The aim is to locate the biaxial strain in the (001) plane for which the density of Ca2Sn3Pb3 (P-4m2) comes to 7.697 g/cm³ within 0.007 g/cm³, using PBEsol in CP2K. Only -1.5, -0.75, 0, +0.75 and +1.5 % are available as settings for the runs.

At +1.5 %, the first result is 7.556 g/cm³. Because stretching a crystal usually lowers its density, a result that is too low points toward 0 %. Running that setting gives 7.641 g/cm³. From a straight line through the last two runs, the target should be met at around -0.99 %. The closest setting is -0.75 %, and it gives 7.679 g/cm³. The change was in the right direction, though not enough of it, so the next run continues to -1.5 %. The result is 7.716 g/cm³. No available setting hits the target. The neighbouring settings -1.5 % and -0.75 % bracket 7.697 g/cm³, yet both miss it by more than the tolerance, with -0.75 % coming closest at 7.679 g/cm³. Interpolating linearly between them puts the target at roughly -1.11 %.